## Screening crystals that contain nitrogen for a specified density

Sought: one of 8 crystals that contain nitrogen with a density of 10.773 g/cm³, within 0.300 g/cm³. Candidates are calculated one at a time with PBE in SIESTA. For all candidates the mean atomic mass is known and listed below.

| candidate | structure | mean atomic mass (u) |
|---|---|---|
| Zr2TaWN2 | P4mm | 95.88 |
| AlGa2In3N6 | P3m1 | 49.58 |
| Al5In3Sb4P2N2 | Cm | 66.02 |
| BeSiN2 | P-6m2 | 16.28 |
| AlIn2N3 | P-3m1 | 49.77 |
| Al4As3N | Amm2 | 43.34 |
| Zr2AlN3 | I4/mmm | 41.91 |
| TaCrN2 | P4/mmm | 65.24 |

For crystals that contain nitrogen, earlier results link a higher mean atomic mass to a higher density in most cases. The choice follows this rule.

Starting with Al5In3Sb4P2N2 gives a density of 4.597 g/cm³.

The value falls short of the target, so the next candidate has a higher mean atomic mass. Zr2TaWN2, at 95.88 u, gives 10.667 g/cm³.

That is close enough to the target, and this crystal is the one looked for.